Pressure and the elastic constant C13 of ZnCO3 (R-3c)

Calculations with PBEsol in VASP are used to identify the pressure that brings the elastic constant C13 of ZnCO3 (R-3c) to 94.28 GPa, within 2.00 GPa. Only the settings 0, 2.5, 5 and 10 GPa are accessible to calculation.

The starting point is 0 GPa, which gives 82.03 GPa.

A result below the target at the outermost setting leaves only one direction open for the search. The calculation proceeds to 2.5 GPa, which gives 93.23 GPa. This value lies within the tolerance, and the search concludes.